The aim was to find the strain along [010] under uniaxial stress at which the density of states near the Fermi level of HfTiMo2 (P2/m) reached 1.041 states/eV per atom, within 0.006 states/eV per atom. Each run was an r2SCAN calculation in Quantum ESPRESSO 7.5. All crystal structures came from an earlier relaxation with PBEsol. No runs were possible at settings other than -1.6, -0.8, 0, +0.8 and +1.6 %.

The first calculation was done at 0 % and gave 1.024 states/eV per atom. Since the result was too low and a single run did not show the direction, -1.6 % was tried next. The value there was 0.970 states/eV per atom. A straight line through the last two runs reached the target at about +0.50 %. The nearest available setting was +0.8 %, which gave 1.054 states/eV per atom. The search ended without a match. Settings 0 % and +0.8 % are neighbours, and their results bracketed 1.041 states/eV per atom, yet both fell outside the tolerance. +0.8 % came closest at 1.054 states/eV per atom, and linear interpolation placed the target near +0.45 %.